The question here is which of 9 crystals that contain lead has a volume per atom of 32.7 Å³, within 0.7 Å³. The volume per atom is calculated for one candidate at a time with PBE+U in VASP. Listed below is the mean atomic mass of each candidate, which is already known.

```
candidate           mean atomic mass (u)
V2Ge4Pb3O14 (P321)                    54
Pb2TeS (P4/mmm)                      144
LiCoPbF6 (P321)                       43
Co2PbF10 (C2)                         40
CrFePbO5 (C2/m)                       49
NiWPb2O6 (Fm-3m)                      75
Pb3Te2S (P-3m1)                      151
Eu2TbCo3Pb (Cmcm)                    121
FePbBiO5 (C2/m)                       69
```

Among crystals that contain lead, a higher mean atomic mass has mostly gone with a larger volume per atom in earlier results, and the choice of candidates follows this.

A first calculation for Eu2TbCo3Pb yields 23.2 Å³. Too low a result points to a higher mean atomic mass, and Pb3Te2S, at 151 u, is calculated next, yielding 32.3 Å³. With this result inside the tolerance, the search among crystals ends after two runs.